# Finding the biaxial strain in the (100) plane at which NaCdSb (Pnma) reaches a target in-plane stress

Here the biaxial strain in the (100) plane is varied until the in-plane stress of NaCdSb (Pnma) comes to −1.098 GPa, allowing 0.200 GPa either way. Each run is an r2SCAN calculation in VASP. Only the following settings can be run: -2.4, -1.2, +1.2 and +2.4 %.

The first calculation is at +1.2 % and yields 0.998 GPa.

So far the result is too high, and because more stretching needs more tensile stress, the search moves to −1.2 %. That run gives −1.137 GPa. This result is close enough to −1.098 GPa, and the search ends after two runs.